### Searching films that contain germanium for a chosen work function

Among 9 films that contain germanium, we look for one with a work function of 4.67 eV, within 0.02 eV. We calculate candidates one by one with PBEsol in VASP. The next table collects the mean nearest-neighbour distance for each candidate, as found in earlier calculations.

| candidate | crystal structure | film | mean nearest-neighbour distance (Å) |
|---|---|---|---|
| MnAlGe(001) | P4/nmm | 11.7 Å | 2.552 |
| In2Ge(110) | antifluorite | 4.8 Å | 2.911 |
| NiPdSiGe(010) | Pmc2_1 | 11.8 Å | 2.349 |
| PtIrSiGe(010) | P2_1/m | 3.6 Å | 2.356 |
| InAu2Ge3(311) | – | 8 Å, In at the surface | 2.601 |
| Mn3Ge(0001) | P6_3/mmc | 4.1 Å | 2.354 |
| Si3GeC2(11-20) | P3m1 | 4.9 Å | 1.899 |
| SiGeSn2(010) | Fmm2 | 10.5 Å | 2.618 |
| Ti2SiGe(010) | Cmmm | 4.3 Å | 2.610 |

Earlier results for films that contain germanium show that those with a larger mean nearest-neighbour distance mostly have a smaller work function. We use this to guide the choice. We start with In2Ge(110), whose work function comes out at 4.27 eV. Since the value lies below the target, we move to a smaller mean nearest-neighbour distance and take MnAlGe(001), at 2.552 Å. It yields 4.62 eV. That is too low, so we turn to a crystal with a smaller mean nearest-neighbour distance: PtIrSiGe(010), with 2.356 Å. It gives 4.66 eV. That value matches the target, 4.67 eV, and the search ends after three runs.